Biaxial strain in the (001) plane as a control parameter for the in-plane stress of Ba2HfTiO6 (P4/mmm)

For Ba2HfTiO6 (P4/mmm), the biaxial strain in the (001) plane is sought at which the in-plane stress comes to -3.04 GPa, with a tolerance of 0.50 GPa. Each run is a PET-OMAD-S calculation in UPET. Calculations are available only at -1.5, -0.75, +0.75 and +1.5 %.

The initial run is made at -1.5 % and gives -5.70 GPa. It is known that more stretching needs more tensile stress. Given a result that is too low, the search continued with -0.75 %, which gave -2.73 GPa.

This lies within the tolerance, and the search ends after two runs. By interpolation between the runs, the setting for exactly -3.04 GPa is about -0.828 %.